### Screening films that contain oxygen by electron affinity

Which of 12 films that contain oxygen has an electron affinity of 3.011 eV, within 0.100 eV? We calculate the electron affinity for one candidate at a time, using PBEsol in VASP. Earlier calculations provide a useful starting point. The table lists the mean nearest-neighbour distance of every candidate.

```
candidate       crystal structure                     film  mean nearest-neighbour distance (Å)
YCuSO(11-20)                  R3m                    9.5 Å                               2.1481
SrCaTi2O6(100)              I-42m                   10.8 Å                               1.9765
Ta2O5(010)                   Cmmm                   19.5 Å                               1.9323
ZrTiO4(001)                  P2/c                   10.2 Å                               1.9309
Mg2ZnBeO4(110)                  –   8 Å, Be at the surface                               1.9377
CuBiSeO(100)               P4/nmm                    3.9 Å                               2.2231
LaGdO3(11-20)                P3m1                    7.6 Å                               2.2305
Y3AlO6(0001)                    –  10 Å, Al at the surface                               2.0446
LaScO3(001)                  Pnma                   11.3 Å                               2.1166
Cs2O(11-20)                  R-3m                    4.1 Å                               2.6158
NaSbO2(001)                  C2/c                    4.4 Å                               2.0345
ZrHfO4(010)                     –   10 Å, O at the surface                               2.0517
```

A trend from earlier results guides the choice. Among films that contain oxygen, those whose mean nearest-neighbour distance is larger mostly have an electron affinity that is smaller. We start the search with LaScO3(001) and obtain 1.940 eV. That is too low, so next we pick a crystal with a smaller mean nearest-neighbour distance: Ta2O5(010), at 1.9323 Å. It gives 4.742 eV. From the last two points, a straight line gives a mean nearest-neighbour distance of about 2.0462 Å for the target. We pick Y3AlO6(0001), whose mean nearest-neighbour distance of 2.0446 Å is nearest, and obtain 2.199 eV. A straight line through the last two results puts the target at a mean nearest-neighbour distance of about 2.0087 Å. Of the crystals left, NaSbO2(001) comes nearest, with 2.0345 Å. It gives 2.516 eV. Too low. To bring the value up, we move to a smaller mean nearest-neighbour distance. The next candidate is Mg2ZnBeO4(110) with 1.9377 Å, and it gives 3.039 eV. We stop at Mg2ZnBeO4(110). Its value of 3.039 eV meets the target of 3.011 eV, after five runs in total.